**Matching a desired band gap within a set of crystals of three elements**

The question here is which of 11 crystals of three elements has a band gap of 4.5 eV, within 0.2 eV. The band gap is calculated one candidate at a time with HSE06@PBE in GPAW. The geometries were taken from an earlier relaxation with PBEsol.

The following table lists the candidates together with their known mean atomic mass.

```json
[
  {"candidate": "CsAlSe2 (Fd-3m)", "mean atomic mass (u)": 79.46},
  {"candidate": "Cd3HgS4 (P-4m2)", "mean atomic mass (u)": 83.26},
  {"candidate": "GeSn6C5 (R3)", "mean atomic mass (u)": 70.41},
  {"candidate": "GeCO4 (P2)", "mean atomic mass (u)": 24.77},
  {"candidate": "AlGaF6 (P4/mmm)", "mean atomic mass (u)": 26.34},
  {"candidate": "ZrSi5N8 (F-43m)", "mean atomic mass (u)": 24.55},
  {"candidate": "ZrHf3O8 (I-42m)", "mean atomic mass (u)": 62.89},
  {"candidate": "Al2InP3 (P3m1)", "mean atomic mass (u)": 43.62},
  {"candidate": "MgCd4O5 (I-4)", "mean atomic mass (u)": 55.39},
  {"candidate": "Li4ClF3 (Pm-3m)", "mean atomic mass (u)": 15.03},
  {"candidate": "Ca3NCl3 (Pm-3m)", "mean atomic mass (u)": 34.37}
]
```

The choice of candidates is guided by earlier results for crystals of three elements, in which a higher mean atomic mass mostly came with a smaller band gap. We start with Li4ClF3, which gives 9.3 eV. That is above the target, so we choose MgCd4O5, whose mean atomic mass of 55.39 u is higher. It gives 1.6 eV. Following a straight line through the last two results, the target should lie near a mean atomic mass of 40.19 u. The closest remaining candidate, Al2InP3 at 43.62 u, gives 2.0 eV. To bring the value up, we go to a lower mean atomic mass. The candidate ZrSi5N8, at 24.55 u, gives 4.5 eV. This is the crystal that was looked for, so the search ends here.